## Tuning the volume per atom of MgZnO2 (P3m1) through the biaxial strain in the (0001) plane

At which biaxial strain in the (0001) plane does the volume per atom of MgZnO2 (P3m1) reach 11.896 Å³, within 0.030 Å³? We answer this with a series of rigid-ion Morse calculations in LAMMPS 22 Jul 2025. Runs were possible at -1.5, 0, +1.5 and +3 % and at no other settings, which limits the question to these points.

The search opens with a run at +1.5 %, which gives 12.084 Å³. The value so far was too high. Because stretching a crystal usually gives it more volume, the next run used −1.5 %, which gave 11.672 Å³. Drawing a straight line through the last two results places the target near +0.1 %. The run at 0 %, the nearest possible setting, gives 11.880 Å³. This meets the target of 11.896 Å³ within the tolerance, and the search stops.

Each run described in this section appears in the table below, arranged in the order in which it was made.

```
strain (%)  volume per atom (Å³)
1.5                       12.084
−1.5                      11.672
0                         11.880
```